The runs below search for the strain along [001] under uniaxial stress that gives HfTiO4 (Pc) a density of 7.641 g/cm³, allowing 0.005 g/cm³ either way. They were done with PBEsol in VASP. Within this data set, results can only be looked up at -1.5, -0.75, 0, +0.75 and +1.5 %.

The first setting tried is +0.75 %, and the result is 7.606 g/cm³. The value so far is too low. Since stretching a crystal usually lowers its density, the next run uses -0.75 %, which gives 7.654 g/cm³.

From a straight line through the last two points, the target lies at about -0.34 %. The run at 0 %, which is closest to that, gives 7.630 g/cm³. No available setting gives a result close enough to 7.641 g/cm³. The target lies between the results of two neighbouring settings, -0.75 % and 0 %, and neither is within the tolerance. 0 % comes closest, with 7.630 g/cm³. On a straight line between the two results, the target falls at about -0.34 %.